# Determination of the strain along [100] under uniaxial stress at which Ag4SiGeS6 (P1) attains a target minimum direct gap

For Ag4SiGeS6 (P1), the strain along [100] under uniaxial stress giving a minimum direct gap of 0.66 eV, with a tolerance of 0.01 eV, was searched for. The calculations were carried out at the PBEsol level using VASP. Runs are available at -2, -1, 0, +1 and +2 % only.

The starting point was +2 %, for which 0.61 eV was found. A value below the target was obtained in the first run, which used a setting at one end of the range. The search is therefore continued on the one remaining side, with 0 %. The result is 0.70 eV. A linear estimate from the two most recent runs gives about +0.9 %. Since +1 % is the nearest available setting, it was used. The result was 0.66 eV. The target of 0.66 eV is thus met within the tolerance, and the search is ended after three runs.